For GaN (zinc blende), the biaxial strain in the (110) plane giving a density of 6.319 g/cm³ within 0.020 g/cm³ is located with LDA calculations in SIESTA 5.4.2. Only -1.2, 0, +1.2 and +2.4 % are supported as settings for new runs.

Starting at +1.2 %, the result is 6.118 g/cm³. It is known that stretching a crystal usually lowers its density. With the current value too low, 0 % was therefore chosen next, and 6.226 g/cm³ was obtained.

A straight line through the last two runs reaches the target at about -1.0 %. The nearest available setting is -1.2 %, which gives 6.331 g/cm³. With this, 6.319 g/cm³ is matched within the tolerance after three runs, and the search is closed.

Listed below are all of the runs mentioned, in the order in which they were performed.

| strain (%) | density (g/cm³) |
|---|---|
| 1.2 | 6.118 |
| 0 | 6.226 |
| -1.2 | 6.331 |